Adjustment of biaxial strain in the (100) plane to reach a target minimum direct gap in LuTa3O9 (P2_1/m)

Calculations with PBEsol in VASP 6.6.1 are used to find the biaxial strain in the (100) plane at which the minimum direct gap of LuTa3O9 (P2_1/m) comes to 3.57 eV, to within 0.01 eV. Calculations are available only at -2.25, -1.5, -0.75 and 0 %.

At −1.5 %, the starting point, the calculation gives 3.60 eV. The value lies above the target, but with only one point the direction in which to proceed is undetermined. A run at 0 % gives 3.53 eV. A straight line through the two most recent results suggests the target near −0.86 %. The closest available setting is at −0.75 %, and there the value is 3.57 eV. This satisfies the tolerance. The search therefore ends, having required three runs in total.